We want the mean nearest-neighbour distance of SiS2 (Ibam) to come to 2.28 Å, within 0.02 Å, and ask which share of S replaced by Te achieves this. The answer comes from rev-vdW-DF2 calculations in VASP. Only the settings 0, 12.5, 50, 75 and 100 % are open to calculation, and no values in between can be tried.

At 100 %, the starting point, the result is 2.55 Å.

An extreme setting was used first, and it produced a value above what we want. The search can only go one way from there. The next run, with 50 %, gives 2.29 Å. This result lies within the tolerance, which completes the search.